Task: among 11 crystals of space group Imm2, find one whose transverse speed of sound is 4.534 km/s, within 0.100 km/s. Candidates are computed one after another. We use PET-OMAD-S in UPET.

From earlier calculations we have the following mean nearest-neighbour distances.

```
candidate,mean nearest-neighbour distance (Å)
TiRuMo2C2,2.031
Hg3SeS2,2.559
Ga3SbAsP,2.453
GaIn4Sb5,2.752
CsRbGeI5Br,2.963
TaMoC2,2.191
Ti3VCN,2.015
HfMoAs2,2.584
SiGe,2.377
Al3SbAs2,2.491
Al2In3Sb3P2,2.597
```

Among crystals of space group Imm2, a larger mean nearest-neighbour distance mostly goes with a lower transverse speed of sound. Earlier results show this. We use it to pick the next candidate.

1. The first calculation is for Al3SbAs2. It yields 2.948 km/s.
2. The result lies below the target. So we move to a smaller mean nearest-neighbour distance. TiRuMo2C2, with 2.031 Å, gives 3.625 km/s.
3. This is too low. So a crystal with a smaller mean nearest-neighbour distance comes next. That is Ti3VCN, with a mean nearest-neighbour distance of 2.015 Å. It gives 4.504 km/s.

This crystal meets the target of 4.534 km/s. The search stops here.